## Dependence of the density of GaN (wurtzite) on biaxial strain in the (0001) plane

Calculations with PET-MAD-S 1.6+D3(BJ) in UPET serve to find the biaxial strain in the (0001) plane that brings the density of GaN (wurtzite) to 6.26 g/cm³, to within 0.01 g/cm³. Calculations are available only at -1, -0.5, 0, +0.5 and +1 %, so the answer must be chosen from these settings.

In the first run, at +1 %, the value obtained is 6.08 g/cm³. It is known that stretching a crystal usually lowers its density. The present value is too low, so the search moves to 0 % and obtains 6.17 g/cm³. The last two points, joined by a straight line, meet the target at roughly -1.00 %. The closest available setting is -1 %, with a result of 6.26 g/cm³. The result is within the tolerance, which ends the search after three runs.